Our aim is to find the strain along [001] under uniaxial stress at which Si2Ge3Sn (Imm2) has a volume per atom of 23.58 Å³, within 0.01 Å³. To this end we carry out a series of r2SCAN calculations in VASP. In answering this, we are restricted to the settings at which a run can be made, namely -1, -0.5, 0, +0.5 and +1 %.

The search opens with a run at 0 %, which gives 23.47 Å³.

We know that stretching a crystal usually gives it more volume. With the current value too low, this points us toward +1 %, and the run there gives 23.58 Å³. This meets the target of 23.58 Å³ within the tolerance, which brings the search to an end.